Calculations with PBEsol in CP2K are used to find, among 9 crystals that contain niobium, one whose effective electron mass equals 0.91 mₑ within 0.10 mₑ. One candidate is calculated at a time. Structural relaxation was carried out separately, with r2SCAN, before the properties were computed.

The table below lists, for each candidate, the band gap obtained in earlier calculations.

```
candidate  structure  band gap (eV)
Lu2TaNbO8         P2           3.50
Ca2ScNbO6     P4/mmm           1.35
Sr3Nb2O8        R-3m           4.11
K2TaNbO6         R3m           2.13
Y2TaNbO8          C2           3.66
Na2TaNbO6         R3           2.78
Nb2S5           Pbam           0.38
TaNbV2O10         Pm           1.67
TaNbH2O6          R3           2.37
```

The search draws on a tendency seen in earlier results for crystals that contain niobium, where those with a larger band gap mostly also have a larger effective electron mass. The first candidate is Lu2TaNbO8, with an effective electron mass of 4.19 mₑ. As the result exceeds the target, the next candidate should have a smaller band gap. Ca2ScNbO6, with 1.35 eV, yields 0.41 mₑ. On a straight line through the last two points, the target corresponds to a band gap of approximately 1.63 eV. The nearest remaining crystal, TaNbV2O10 (1.67 eV), gives 1.38 mₑ. After three runs, the search is complete and has not found the wanted crystal. The interval from 1.35 eV to 1.67 eV is where its band gap is expected to lie, judging by the results so far and the search rule, yet no remaining candidate falls inside it. The value closest to the aim of 0.91 mₑ was 1.38 mₑ, obtained for TaNbV2O10.